To find the shear strain between [0001] and [1-100] at which the mean nearest-neighbour distance of ZrTi2Nb2N5 (R3m) is 2.1428 Å, within 0.0020 Å, I ran a series of calculations with PET-OMat-S in UPET. Runs are possible only at 0, +1.5, +3 and +4.5 %, so that is the set of settings to choose from.

At 0 %, the first calculation came out at 2.1890 Å.

With the first run at the very end of the range and its value too high, there was just one direction left to go. +1.5 % came next and gave 2.1739 Å.

Drawing a straight line through the last two results puts the target at roughly +4.6 %. The closest setting I could use was +4.5 %, and there the result was 2.1430 Å.

Since this lies within the tolerance, the search was complete after three runs.